At which thickness of a film with (100) faces does the surface energy of ZrO2 (P4_2/nmc) reach 1.580 J/m², within 0.020 J/m²? To answer this, calculations with PBE in Quantum ESPRESSO are run at several settings. A run is possible at each of 5.4, 9.1, 12.7 and 16.3 Å, and these are the only settings we can use.

At 16.3 Å, the initial run gives a value of 1.085 J/m².

The first run already used a setting at one end of the available range, and its value came out too low. Only settings on one side of it are therefore left to try, so the search moves on to 12.7 Å, which gives 1.165 J/m².

The previous step moved toward the target without reaching it. We therefore continue to 9.1 Å, where the result is 1.325 J/m².

Since the value moved toward the target but fell short, we go on to 5.4 Å and obtain 1.571 J/m².

With this result inside the tolerance, the search stops, having taken four runs in total.